Finding a crystal with a given minimum optical phonon frequency among crystals that contain gallium

Which of 12 crystals that contain gallium has a minimum optical phonon frequency of 107.07 cm⁻¹, within 4.00 cm⁻¹? To find out, we calculate the minimum optical phonon frequency with SevenNet-0+D3(BJ) in SevenNet for one candidate after another. The table below gives the mean atomic mass of every candidate, which is known beforehand.

```
candidate    structure  mean atomic mass (u)
Ga3InTe2Se2       P3m1                 92.14
TaGaO4            P2/c                 52.44
GaIn3Se4            Pm                 91.26
Ga3As2P          I-4m2                 65.00
TaNbGa2O8           P2                 45.11
GaInCu2O4         Pmma                 46.95
Al2Ga2InP5        Imm2                 46.31
Ga2TeSe          P-6m2                 86.50
GaInSb2          P-4m2                107.02
YAl2GaN4         P-42m                 33.58
AlGaSbN3            Cc                 43.41
Ga2In2Se3S        P3m1                 79.76
```

For crystals that contain gallium, earlier results suggest that a higher mean atomic mass usually comes with a lower minimum optical phonon frequency, and the search follows this.

First we calculate Ga2TeSe, which gives 17.07 cm⁻¹. Since the value falls short of the target, AlGaSbN3 was taken next because of its lower mean atomic mass of 43.41 u. The result is 104.46 cm⁻¹. AlGaSbN3 meets the target with 104.46 cm⁻¹. The search took two runs.